Matching a target formation energy within a set of crystals of space group Pmm2 that contain selenium

Which of 11 crystals of space group Pmm2 that contain selenium has a formation energy of −0.250 eV/atom, to within 0.030 eV/atom? To answer this, the formation energy is calculated candidate by candidate with PBEsol, using GPAW. The candidates are listed below together with their mean atomic mass, which is known beforehand.

| candidate | mean atomic mass (u) |
|---|---|
| KVSeO | 46.3 |
| Ge4TeSe2S | 76.0 |
| Li2ZrPbSe4 | 78.5 |
| Zn4TeSe2S | 72.4 |
| Cd4TeSe2S | 95.9 |
| CdHg3Te3Se | 147.0 |
| Mg2Zn2SeS3 | 44.3 |
| ZnCdTeSe | 96.1 |
| Ga2In2Te3Se | 103.9 |
| Hg8Te7Se | 161.1 |
| Cd3TeSeS | 96.0 |

Earlier results for crystals of space group Pmm2 that contain selenium show that those with a higher mean atomic mass mostly also have a higher formation energy, and this guides the choice of the next candidate. We begin with ZnCdTeSe, and the calculation gives −0.476 eV/atom. The result is below the target, so we continue with Ga2In2Te3Se, a candidate with a higher mean atomic mass (103.9 u), and obtain −0.282 eV/atom. To raise the value toward the target, a crystal with a higher mean atomic mass is chosen next: CdHg3Te3Se, at 147.0 u, which gives −0.244 eV/atom. This lies within the tolerance around the target of −0.250 eV/atom, so this crystal is the one sought, found after three runs.